This entry searches 15 crystals that contain lead for a maximum zone-centre phonon frequency without LO shift of 405 cm⁻¹ within 20 cm⁻¹, calculating one candidate at a time by r2SCAN in the unnamed plane-wave code. The following table collects the mean nearest-neighbour distances of the candidates, taken from earlier calculations.

```
candidate     structure  mean nearest-neighbour distance (Å)
Ba3Hf2PbO9       P4/mmm                               2.2665
Ca6PbBiN2         Fm-3m                               2.6484
NbInPb2O6          Amm2                               2.0333
LiPbN          P4_2/mmc                               2.1359
Si2Ge3Pb          I-4m2                               2.4717
Si5Ge6Pb             C2                               2.4197
SnPb3TeSe3           Cm                               2.9391
Cs2Pb2Br3Cl3      P-4m2                               3.1202
GePbAs2           I-42d                               2.5762
PbO2             rutile                               2.1671
ZrHfPb2O6        P4/mmm                               2.2402
Sn2Pb3Se5          R-3m                               3.0494
Pb6TeSe5           P3m1                               3.0346
CrPb2O5            C2/m                               1.8901
Pb6TeSe5          P-6m2                               3.0348
```

I choose candidates with the help of earlier results for crystals that contain lead: in these, the mean nearest-neighbour distance and the maximum zone-centre phonon frequency without LO shift mostly move in opposite directions, so a larger mean nearest-neighbour distance points to a lower maximum zone-centre phonon frequency without LO shift. For ZrHfPb2O6, the first candidate, the result is 762 cm⁻¹. Since the result lies above the target, I choose a candidate with a larger mean nearest-neighbour distance. It is SnPb3TeSe3 (2.9391 Å), and the result is 125 cm⁻¹. The linear estimate through the last two points is a mean nearest-neighbour distance of 2.6319 Å. The nearest candidate still open is Ca6PbBiN2, with 2.6484 Å. The result is 393 cm⁻¹. With this result the crystal matches the target, and I stop.